The aim is to find the strain along [0001] under uniaxial stress at which NbN (NiAs type) has a Fermi velocity of 4.00 ×10⁵ m/s within 0.03 ×10⁵ m/s, using optB88-vdW calculations in CP2K. Runs are available only at -1, 0, +1 and +2 %.

At 0 %, the starting point, the result is 4.37 ×10⁵ m/s.

This is too high, and one run does not show which way to go, so a second run is made at +2 %. It gives 3.99 ×10⁵ m/s.

The value falls inside the tolerance, and the search ends here.